Aim: find the pressure at which FeNi3 (Cu3Au type) has a maximum zone-centre phonon frequency without LO shift of 297 cm⁻¹, within 1 cm⁻¹. The runs use PBEsol in GPAW. The set-up allows 0, 2.5, 5 and 7.5 GPa only, so any answer has to come from one of these.

First run at 0 GPa: 290 cm⁻¹.

Value too low on the first run, at the limit of the range. With only one side left to try, 2.5 GPa is the obvious next step. It returns 297 cm⁻¹.

This meets the target of 297 cm⁻¹ to within the tolerance, and the search ends.